I looked for the pressure that brings the product of resistivity and mean free path of MnAu2 (I4/mmm) to 11.751 ×10⁻¹⁶ Ω m², within 0.040 ×10⁻¹⁶ Ω m², using PBE in VASP. For reference, the setup only allows runs at 0, 5, 10 and 15 GPa.

The first run, at 0 GPa, gives 11.864 ×10⁻¹⁶ Ω m².

That first value was too high, and because it came from the setting at the edge of the range, there's just one direction left to try. 5 GPa came next and gave 11.688 ×10⁻¹⁶ Ω m².

The target of 11.751 ×10⁻¹⁶ Ω m² falls between the results for 0 GPa and 5 GPa, two neighbouring settings, yet neither one is close enough. 5 GPa comes nearest at 11.688 ×10⁻¹⁶ Ω m². Interpolating linearly between them puts the target at roughly 3.2 GPa.